Calculations with LDA in SIESTA serve to establish the thickness of a hydrogen-capped film with (111) faces at which Si (diamond) attains a band gap of 0.801 eV, within 0.030 eV. The available runs are restricted to the settings 6.3, 9.4, 12.6 and 15.7 Å.

A first calculation at 6.3 Å gives 1.330 eV. Because the initial run was made at the extreme setting and its value was too high, the search could continue in one direction only. At 9.4 Å the value is 1.025 eV.

The last step brought the result closer without reaching the target. A further step to 12.6 Å gives 0.882 eV. The last change went the right way but fell short, so the next run is made further on, at 15.7 Å. It gives 0.792 eV. The result agrees with the target of 0.801 eV within the tolerance, so no further run is needed.